Of 8 crystals that contain germanium, I want the one whose effective electron mass is 0.103 mₑ, within 0.010 mₑ. Calculations with PBE in PySCF 2.15.1 are done for one candidate at a time. Before these calculations, all structures were relaxed with PBEsol.

Earlier calculations provide the minimum direct gap for all candidates, listed here.

| candidate | structure | minimum direct gap (eV) |
|---|---|---|
| SiGeSn2O8 | Cmmm | 1.283 |
| GeTe | R3m | 0.464 |
| ZrGeO4 | Cmmm | 1.306 |
| CsGeBrCl2 | P4/mmm | 0.359 |
| Si2Ge | P-3m1 | 1.252 |
| Cs2GePbI6 | Fm-3m | 0.698 |
| GeSnSeS3 | P1 | 1.838 |
| ZrGeO4 | P4/nbm | 3.585 |

The choice is guided by earlier results for crystals that contain germanium. In these, crystals with a larger minimum direct gap mostly also have a larger effective electron mass. The first candidate is ZrGeO4 (P4/nbm), and its effective electron mass comes out as 0.983 mₑ. Above target. The next choice is GeTe, with a smaller minimum direct gap of 0.464 eV, giving 0.087 mₑ. The result is below the target. I turn to a crystal with a larger minimum direct gap, Cs2GePbI6 (0.698 eV), which gives 0.108 mₑ. This is the crystal that was looked for, so the search ends here.